Search over share of Te replaced by Se for a set bulk modulus of CaTe (rock salt)

Question: at which share of Te replaced by Se does the bulk modulus of CaTe (rock salt) reach 43.6 GPa, within 0.5 GPa? Calculations with PET-MAD-S 1.6 in UPET 0.3.1 are used to find out. The available settings are 0, 25, 50, 75 and 100 %, and no others can be run.

Starting at 25 %, the calculation gives 41.6 GPa.
With the value below target, the next run goes to 0 % to see the trend. It gives 40.4 GPa.
The last two runs, joined by a straight line, put the target near 67 %. Next is 75 %, the nearest available, with 47.6 GPa.
Since the target falls between 25 % and 75 %, the next run is at 50 %, between them: 43.9 GPa.
Target reached, and the search ends after four runs.